For GaBAs2 (R3m), the strain along [0001] under uniaxial stress giving a density of 5.218 g/cm³, with a tolerance of 0.008 g/cm³, was searched for. The calculations were carried out at the PBEsol level using VASP 6.6.1. Runs are available at -1.5, 0, +1.5 and +3 % only.

Initially, 0 % was used, and 5.317 g/cm³ was obtained. So far the result is too high. It is known that stretching a crystal usually lowers its density. Accordingly, +1.5 % is chosen as the next setting, and 5.266 g/cm³ is obtained. A linear estimate from the two most recent runs gives about +2.9 %. Since +3 % is the nearest available setting, it was used. The result was 5.214 g/cm³. This lies within the tolerance, and the search is ended.